**Adjustment of biaxial strain in the (0001) plane to obtain a prescribed maximum zone-centre phonon frequency without LO shift for GaS (P6_3/mmc)**

For GaS (P6_3/mmc), the biaxial strain in the (0001) plane is varied until the maximum zone-centre phonon frequency without LO shift comes within 0.9 cm⁻¹ of 341.5 cm⁻¹, with each setting calculated in VASP at the PBE+D3(BJ) level. The available settings are limited to -1, 0, +1 and +2 %, and no runs are possible at other values.

The search is started at 0 %, where 355.0 cm⁻¹ is found.

The value obtained so far lies above the target. To determine the direction in which to proceed, a run at +2 % is added, and 342.0 cm⁻¹ is obtained. With this result inside the tolerance, the search is complete after two runs.